### Films with (110) faces that contain antimony: screening by surface energy

Goal: which of 11 films with (110) faces that contain antimony has a surface energy of 0.33 J/m², within 0.03 J/m²? Surface energy calculated one candidate at a time, with PET-MAD-S 1.6 in UPET 0.3.1.

The table lists the mean nearest-neighbour distance for each candidate. These values come from earlier calculations.

```
candidate        crystal structure    film  mean nearest-neighbour distance (Å)
K3Sb(110)                    Fm-3m   8.9 Å                                 3.49
ZnSnSb2(110)                 I-42d   8.9 Å                                 2.68
YPtSb(110)            half-Heusler   6.9 Å                                 2.77
Na2Mg2SbAs(110)               Pmma   4.5 Å                                 2.69
CoSbO4(110)                   Imma   6.3 Å                                 1.90
BSb(110)               zinc blende   7.5 Å                                 2.23
Sr2MgSb2(110)               Cmc2_1   9.2 Å                                 2.96
InAu3Sb2(110)               I4/mmm   8.4 Å                                 2.77
GaSb(110)              zinc blende  13.2 Å                                 2.64
Ba2AgSb(110)               Heusler   5.9 Å                                 3.49
AlSb(110)              zinc blende   8.7 Å                                 2.66
```

We pick using a trend seen before in films with (110) faces that contain antimony. Those with a larger mean nearest-neighbour distance mostly have a lower surface energy. The trend is not assumed beyond films with (110) faces that contain antimony.

First candidate: YPtSb(110). Surface energy: 1.19 J/m². Over target, so larger mean nearest-neighbour distance next. Candidate K3Sb(110), mean nearest-neighbour distance 3.49 Å. Result: 0.32 J/m². That matches the target of 0.33 J/m². This is the crystal we looked for.